Which of the crystals that contain antimony has the density we want

The question is which of 9 crystals that contain antimony reaches a density of 5.39 g/cm³, give or take 0.09 g/cm³. Each candidate gets its own PBEsol calculation in GPAW 26.7.0. Here's the mean atomic mass of each candidate, which we already know:

| candidate | structure | mean atomic mass (u) |
|---|---|---|
| Ge2Sb2Te5 | Cm | 114.09 |
| K3SbS4 | I-43m | 45.91 |
| KNa4AuSb2 | R-3m | 71.44 |
| Al2BiSb | R3m | 96.18 |
| SbO2 | rutile | 51.25 |
| Al2GaIn2Sb5 | Cm | 96.21 |
| In8SbAs6P | Pmm2 | 95.05 |
| GaIn3Sb3As | Cm | 106.80 |
| CeAuSb2 | P4/nmm | 145.15 |

For crystals that contain antimony, a higher mean atomic mass has mostly gone with a higher density in earlier results, so that's a useful guide here.

The first candidate is Ge2Sb2Te5, which gives 6.38 g/cm³.

The value being too high, the search turns to Al2GaIn2Sb5, which has a lower mean atomic mass (96.21 u). Its calculated value is 5.17 g/cm³.

Too low. Next is GaIn3Sb3As, whose mean atomic mass is higher at 106.80 u, and it gives 5.69 g/cm³.

Think of it as a window on mean atomic mass, from 96.21 u up to 106.80 u. The results so far, together with the rule behind the search, say the crystal for 5.39 g/cm³ belongs in there. No candidate we still have untried is inside the window. Al2GaIn2Sb5 is the closest, with 5.17 g/cm³.